### Finding the strain along [001] under uniaxial stress at which Al2NiRh (P4/mmm) reaches a chosen Fermi velocity

Using Elk with WC, several runs were made to find the strain along [001] under uniaxial stress at which Al2NiRh (P4/mmm) has a Fermi velocity of 4.76 ×10⁵ m/s, allowing a difference of 0.02 ×10⁵ m/s. The crystal structures used here had been relaxed beforehand with a different method, PBE. Calculations can only be carried out at the following settings: -1.2, 0, +1.2 and +2.4 %.

Starting at 0 %, the calculated value is 4.50 ×10⁵ m/s. The result lies below the target, but with only one run it is not clear which way to move. A second run at −1.2 % gives 4.35 ×10⁵ m/s. Drawing a straight line through the last two results puts the target at about +2.1 %. The closest available setting is +2.4 %, and there the value is 4.76 ×10⁵ m/s. Since this lies within the tolerance, no further runs are needed.